# Which share of Cs replaced by K gives the wanted density for CsF (rock salt)

For CsF (rock salt), I need the share of Cs replaced by K that brings the density to 3.6 g/cm³, within 0.1 g/cm³. The runs use r2SCAN in VASP. My choice is limited to 0, 12.5, 50, 75 and 100 %.

First run, at 0 %: 4.6 g/cm³. I started at one end of the available settings and the value was too high. Every remaining setting lies on one side. With 12.5 % the value is 4.4 g/cm³.

Still short of the target. I move further, to 75 %: 3.2 g/cm³. A linear estimate gives about 54 %. I take 50 %, the nearest setting, and get 3.7 g/cm³. That is within the tolerance, so I stop here.

I collect all runs in the table below, earliest first.

```
share replaced (%)  density (g/cm³)
0                               4.6
12.5                            4.4
75                              3.2
50                              3.7
```